**Finding the share of V replaced by Ta that gives V (bcc) a set Young's modulus**

Using VASP with PBEsol, we change the share of V replaced by Ta for V (bcc) until its Young's modulus lies within 6 GPa of 171 GPa. Runs can be done only at 25, 50, 75 and 100 %.

A first calculation at 50 % yields 141 GPa. The result is below the target, and the direction to move is not yet known. A run at 100 % gives 185 GPa.

From a straight line through the last two points, the target lies at about 84 %. At 75 %, the nearest available setting, the run gives 155 GPa. The search ends without a match. 75 % and 100 % are adjacent settings whose results bracket 171 GPa, but neither is within the tolerance. Closest: 100 %, giving 185 GPa. A straight line between the two reaches the target near 88 %.